Goal: find the share of Si replaced by V at which the lattice parameter a of SiC (zinc blende) reaches 4.3353 Å, within 0.0010 Å. Calculated with LDA in GPAW. Settings are limited to 0, 3.7, 6.25 and 12.5 %. Other values cannot be run.

First calculation at 6.25 % gives 4.3454 Å. Too high. One run does not show which way to go. Second run at 12.5 %: 4.3586 Å. By a straight line through the last two points, the target lies at about 1.5 %. The run at 0 %, the closest setting available, gives 4.3353 Å. This is within the tolerance of the target. The search ends.